The question is at which strain along [110] under uniaxial stress the band gap of ZrO2 (P4_2/nmc) reaches 3.71 eV, within 0.01 eV. Calculations with PBEsol in Quantum ESPRESSO 7.5 answer it. Runs are possible only at the following settings: 0, +1, +2 and +3 %.

A first run at +1 % gives 3.91 eV. This value is too high. One run does not show which way to go. A second run is therefore made at +3 %. It gives 3.71 eV. This value is within the tolerance around the target of 3.71 eV. The search is complete after two runs.